# Lattice parameter a of HfAl2PbO6 (P4/mmm) as a function of pressure

At which pressure does HfAl2PbO6 (P4/mmm) reach a lattice parameter a of 3.6803 Å, within 0.0020 Å? Runs with PBEsol in GPAW 26.7.0 answer this. The grid of settings is fixed at 0, 2, 4 and 6 GPa, so every run has to use one of these.

The first calculation, at 4 GPa, returns 3.6693 Å. As pressure usually shortens the lattice parameters, a value that is too low calls for a step toward 0 GPa. That run gives 3.6905 Å. The last two runs put the target at about 1.9 GPa on a straight line. The closest setting, 2 GPa, gives 3.6797 Å. The target is met within tolerance after three runs. No further runs.